Crystals of three elements: search for a set mean nearest-neighbour distance

Among 16 crystals of three elements, a crystal with a mean nearest-neighbour distance of 2.8435 Å, within 0.0400 Å, was sought. Candidates were calculated one after another with SevenNet-0 in SevenNet 0.13.0.

Each candidate was listed with its mean atomic mass, which was known beforehand.

```
candidate  structure  mean atomic mass (u)
LiPd2Bi      Heusler                107.19
CaLiO2        P4/mmm                 19.75
La2Al8Ni      P4/mmm                 50.22
ZnGeN2           R3m                 41.51
MgCdTe2         P3m1                 97.98
Ga2InAs3        Imm2                 79.84
Sc3SnB         Pm-3m                 52.88
Hf2TiO6         Immm                 55.65
LiAgO          P-42m                 43.60
AlGaO3           R3c                 28.94
Sc3AlN4         R-3m                 27.23
HfNF          Pmn2_1                 70.50
Sn4As3P        Pm-3m                 91.32
GeSnO4          Pmmm                 42.56
Zr3TiO8        I-42m                 37.46
Zr3HfMn8        P3m1                 74.31
```

The choice of candidates followed earlier results for crystals of three elements, in which a higher mean atomic mass mostly came with a larger mean nearest-neighbour distance.

1. The search started with AlGaO3, for which the result was 1.9007 Å.
2. A result that low called for a higher mean atomic mass. The next candidate, MgCdTe2, with a mean atomic mass of 97.98 u, gave 2.8278 Å.

The target was met by MgCdTe2, at 2.8278 Å, after two runs.